Adjusting the pressure to reach a target lattice parameter c in K2TaNbO6 (P4/mmm)

Our goal is a lattice parameter c of 7.926 Å for K2TaNbO6 (P4/mmm), within 0.009 Å, and the setting we can change is the pressure. We find it by running PBE calculations in VASP. Before we look for an answer, keep in mind that calculations can only be run at a fixed set of settings, namely 0, 5, 10 and 15 GPa.

Our first calculation is at 0 GPa, and the result is 8.054 Å. Let us use what we know from physics. The current value is too high, and pressure usually shortens the lattice parameters. That points us toward 10 GPa, and the calculation gives 7.923 Å.

We have reached 7.926 Å within the tolerance, and the search ends here. To hit 7.926 Å exactly, we would need a setting of about 9.77 GPa, as an interpolation between the runs shows.